Which strain along [1-100] under uniaxial stress brings the density of WMoN2 (P-3m1) to 12.854 g/cm³, within 0.010 g/cm³? The answer is sought with PBE in VASP. Calculations are available only at the following settings: -4.5, -3, -1.5 and 0 %.

Starting at 0 %, the run gives 12.573 g/cm³. So far the result is too low. It is known that stretching a crystal usually lowers its density. The search therefore continues with −3 % and obtains 12.766 g/cm³. From the last two runs, a linear estimate gives about −4.4 %. The closest available setting, −4.5 %, yields 12.857 g/cm³. The search is complete, since the result now meets the target of 12.854 g/cm³ within the tolerance. It used three runs.